Selecting among crystals that contain calcium by their effective hole mass

The aim is to find, among 12 crystals that contain calcium, a crystal whose effective hole mass is 0.91 mₑ to within 0.07 mₑ. Candidates were calculated one after another using PBEsol in CP2K 2026.2. Earlier calculations provide the band gap for every candidate, as given in the following table.

| candidate | structure | band gap (eV) |
|---|---|---|
| CaSnS2 | R-3m | 1.139 |
| Sr2CaAsBr3 | P4/mmm | 1.254 |
| BaSr2CaZr4O12 | Imm2 | 3.431 |
| Ca3Ta4SnO14 | R-3m | 1.432 |
| Ba4CaO5 | I4/m | 2.054 |
| Sr4CaO5 | I4/m | 3.359 |
| CaMoO4 | I4_1/a | 3.283 |
| Ca3SeO2 | P-3m1 | 1.095 |
| Ca2TaBiO6 | C2/m | 2.339 |
| CaZnC2O6 | R-3 | 3.971 |
| CaTaNO2 | P4/mmm | 0.465 |
| CaMgTe4 | P2_1/c | 1.253 |

For crystals that contain calcium, earlier results indicate that the effective hole mass is mostly larger where the band gap is larger. The choice of candidates follows this tendency. The search begins with Ca3SeO2, which gives 0.50 mₑ. The next candidate is Ba4CaO5, selected for its larger band gap of 2.054 eV, since the previous value was too low. Its result is 0.91 mₑ. The result for Ba4CaO5, 0.91 mₑ, lies within the tolerance, which ends the search after two runs.